The search covers 10 crystals that contain selenium, with the goal of a band gap of 1.489 eV to within 0.100 eV. Candidates are calculated one by one with PBE+D3 as implemented in GPAW 26.7.0. The atomic positions and cell shapes were optimized in advance with another method, PBEsol. Each candidate's mean atomic mass is known beforehand and appears in the following table.

```
candidate     structure  mean atomic mass (u)
MgSe        zinc blende                    52
SiGeSnSe6            P2                    77
GaAgTeSe           P3m1                    96
ZnSe           wurtzite                    72
Be4Te3Se          P-43m                    62
Zn2TeSe            P3m1                    84
In2Se3               Cc                    93
InCuSe2           I-42d                    84
Bi2SeO2          I4/mmm                   106
Zn3Hg3SeS5         P3m1                    86
```

Among crystals that contain selenium, a higher mean atomic mass has mostly gone with a smaller band gap in earlier results, and the search makes use of this. The first candidate is InCuSe2, whose band gap comes out as 0.000 eV. The result lies below the target, so the search turns to MgSe, whose mean atomic mass of 52 u is lower. Its calculated value is 2.561 eV. The last two results, joined by a straight line, indicate a mean atomic mass of about 65 u. The next candidate is therefore Be4Te3Se, whose mean atomic mass of 62 u is closest, and the calculation gives 2.957 eV. Contrary to the rule of thumb, Be4Te3Se gives a value further from the target. This shows that the mean atomic mass does not decide the outcome alone, and the search goes on. Because the last result is too high, the search moves to a crystal with a higher mean atomic mass, namely SiGeSnSe6 (77 u). The result is 0.373 eV. A straight line through the last two results places the target at a mean atomic mass of about 71 u. Of the remaining candidates, ZnSe comes nearest, with 72 u, and it gives 1.437 eV. Since this result is within the tolerance of the target value, the search among the candidates is complete.